A maximum zone-centre phonon frequency without LO shift of 283.0 cm⁻¹ is wanted, within 20.0 cm⁻¹. The candidates are 13 crystals that contain zinc. Each is calculated in turn, with PBE in VASP. For each candidate, volume per atom has already been calculated. The results are given in the table.

| candidate | structure | volume per atom (Å³) |
|---|---|---|
| ZnF2 | Pbcn | 12.0 |
| LiZnB2 | P-6m2 | 10.4 |
| MgZn3Se2S2 | P3m1 | 22.6 |
| CaZnSe2 | P3m1 | 29.5 |
| Sc2ZnPt | Heusler | 18.3 |
| ZnSe | P6_422 | 21.3 |
| DyZn | CsCl type | 23.6 |
| TiZn2Ni | Heusler | 13.6 |
| Zn2CdTeS2 | Imm2 | 24.9 |
| Zn2Hg2TeSe3 | Fmm2 | 28.4 |
| Mg2ZnCdO4 | Pm | 13.4 |
| Mg3ZnO4 | P2_1/m | 9.7 |
| ZnCd2HgS4 | P3m1 | 24.8 |

Among crystals that contain zinc, a larger volume per atom has mostly been found together with a lower maximum zone-centre phonon frequency without LO shift. The choice of candidates is guided by this. The search begins with Sc2ZnPt. It gives 228.7 cm⁻¹. The result is too low. A smaller volume per atom is therefore sought. TiZn2Ni is chosen (13.6 Å³), and it gives 275.8 cm⁻¹. This is the crystal that was looked for, and the search ends.